**Choice of share of In replaced by Al for a target band gap of In4Sb3As (P-43m)**

Runs with PBEsol in the unnamed code determine at which share of In replaced by Al the band gap of In4Sb3As (P-43m) comes to 0.54 eV, within 0.04 eV. The available settings are limited to 0, 50, 75 and 100 %.

We start at 50 % and obtain 0.23 eV. Since the value is too low and one point gives no direction, 0 % is tried next, giving 0.00 eV. That step led away from the target. Reversing to 100 % gives 0.75 eV. A linear estimate from the last two runs gives about 72 %. The closest setting available is 75 %, which yields 0.51 eV. The result is within tolerance, which ends the search after four runs.